Exercise: search 14 films that contain tellurium for an ionisation energy of 5.34 eV. The tolerance is 0.08 eV. We calculate one candidate at a time with r2SCAN in GPAW.

For each candidate, the band gap is known from earlier work. We list them here.

| candidate | crystal structure | film | band gap (eV) |
|---|---|---|---|
| Cs2Te3(110) | Cmc2_1 | 6.9 Å | 1.380 |
| ZnHgTeS(11-20) | P3m1 | 4.3 Å | 2.404 |
| MgTe(10-10) | wurtzite | 11.9 Å | 3.094 |
| CdHgTeS(11-20) | R3m | 8.9 Å | 1.445 |
| ZnCdTeSe(11-20) | R3m | 4.3 Å | 2.483 |
| Cd3TeSe2(110) | Cmc2_1 | 8.7 Å | 1.911 |
| MgHg2Te2S(11-20) | P3m1 | 8.9 Å | 1.462 |
| ZnTe(10-10) | P6_3mc | 11.1 Å | 1.760 |
| InTlTe2(101) | I4/mcm | 10.9 Å | 1.106 |
| Cd3TeSeS(100) | Imm2 | 4.4 Å | 1.989 |
| MgTe2(110) | Pa-3 | 7.4 Å | 1.162 |
| TiRuTe(110) | half-Heusler | 4.3 Å | 0.266 |
| KNaTe(001) | Pnma | 13.9 Å | 2.377 |
| GaIn3Te2Se2(100) | C2 | 4.1 Å | 1.665 |

Earlier results give us a guide for films that contain tellurium. The band gap and the ionisation energy mostly rise together in them. So a larger band gap points to a higher ionisation energy.

1. A first calculation for ZnHgTeS(11-20) yields an ionisation energy of 5.97 eV.
2. The last result lies above the target. We pick ZnTe(10-10), since its band gap of 1.760 eV is smaller. Its result is 5.36 eV.

That is close enough to 5.34 eV. This crystal is our answer.